## Sc2AlInN4 (Pmmm): choice of biaxial strain in the (001) plane for a target in-plane stress

Question: which biaxial strain in the (001) plane brings the in-plane stress of Sc2AlInN4 (Pmmm) to 2.90 GPa, within 0.60 GPa? Method: PET-OMat-S in UPET. The settings that can be computed are -1.5, -0.75, +0.75 and +1.5 %.

The first calculation is done at -1.5 %. It gives -6.74 GPa.

The value so far is too low. It is known that more stretching needs more tensile stress. The next setting is therefore -0.75 %. It gives -3.28 GPa.

The last two points, joined by a straight line, meet the target at about +0.59 %. The closest setting on offer is +0.75 %. There the value is 3.07 GPa.

This lies close enough to the target of 2.90 GPa. The search stops after three runs.